A value of the pressure is sought for which Ti (fcc) has a Fermi velocity of 3.857 ×10⁵ m/s, within 0.020 ×10⁵ m/s. The Fermi velocity is calculated with PBEsol using the unnamed plane-wave code. No settings other than 0, 4, 8 and 12 GPa are available for runs.

A first calculation is made at 0 GPa, with the result 3.559 ×10⁵ m/s. At the outermost setting used in the first run, the value came out too low, which leaves only the settings on one side. Of these, 8 GPa is taken next and gives 3.859 ×10⁵ m/s. With this result inside the tolerance, the search is complete after two runs. The exact target, 3.857 ×10⁵ m/s, corresponds to about 7.95 GPa when the runs are interpolated.